The task was to set the share of Ga replaced by Al so that Ga2O3 (C2/m) had a lattice parameter c of 5.66 Å, within 0.01 Å. Calculations with WC in SIESTA 5.4.2 answered it. The available settings were 0, 25, 50, 75 and 100 %. No others could be used.

At 50 %, the first run gave 5.74 Å. That was too high. One run did not show which way to go, so we tried 100 %. It gave 5.65 Å. That met the tolerance. The search was over after two runs. An interpolation between the runs placed exactly 5.66 Å at about 94.4 %.